**Adjusting strain along [110] under uniaxial stress to reach a target density in KVCuN2 (P-4m2)**

The question is at which strain along [110] under uniaxial stress the density of KVCuN2 (P-4m2) reaches 4.05 g/cm³, within 0.01 g/cm³. We answer it with PBEsol calculations in VASP 6.6.1. Keep in mind that the calculations are available at -2, -1, 0, +1 and +2 % and at no other settings.

We start at +1 %. This gives 4.00 g/cm³. At this point the result is too low. It is known that stretching a crystal usually lowers its density. Following that, the next run uses -1 %, and the value there is 4.06 g/cm³.

This is acceptably close to the target of 4.05 g/cm³, so the search is complete. By interpolation between the runs, the value would hit 4.05 g/cm³ exactly at roughly -0.67 %.